The task is to identify, from 11 crystals of space group R-3, a crystal whose band gap equals 5.3 eV within 0.2 eV. I proceed candidate by candidate, calculating the band gap with r2SCAN in VASP. The table below gives the mean atomic mass of every candidate, which was known before the search began.

| candidate | mean atomic mass (u) |
|---|---|
| Al10CuMo | 35.8 |
| MgSnB2O6 | 26.1 |
| MgCdC2S6 | 35.3 |
| CsBiF6 | 57.0 |
| Na3YCl6 | 37.1 |
| Sc2AlRuO6 | 31.4 |
| CuAg3Au2Sn6 | 124.4 |
| La2ScAlO6 | 44.6 |
| PdPt3As8 | 107.6 |
| CsAlC2O6 | 28.0 |
| Ta3RuO8 | 64.3 |

To choose among the candidates, I rely on a trend seen in earlier results for crystals of space group R-3: where the mean atomic mass is higher, the band gap is mostly smaller. A first calculation, for Al10CuMo, gives 0.0 eV. As the value is too low, I went on to CsAlC2O6, whose mean atomic mass of 28.0 u is lower. The calculation gives 5.2 eV. This crystal is the one sought, and two runs were enough to find it.